The question is which share of Au replaced by Ag gives Au (fcc) a bulk modulus of 162 GPa, within 3 GPa. It is answered by calculations with PBEsol, carried out in VASP. Calculations are available only at the following settings: 0, 25, 50, 75 and 100 %.

The search begins at 50 %, which gives 147 GPa.

That falls short of the target, but one point alone does not indicate which way to go. A second run at 0 % gives 175 GPa.

Drawing a straight line through the last two results gives about 23 % for the target. The run is made at 25 %, the nearest available setting, and yields 161 GPa.

As this falls within the tolerance, the search is complete.

The following table gives each of these runs in turn, in the order in which they were carried out.

| share replaced (%) | bulk modulus (GPa) |
|---|---|
| 50 | 147 |
| 0 | 175 |
| 25 | 161 |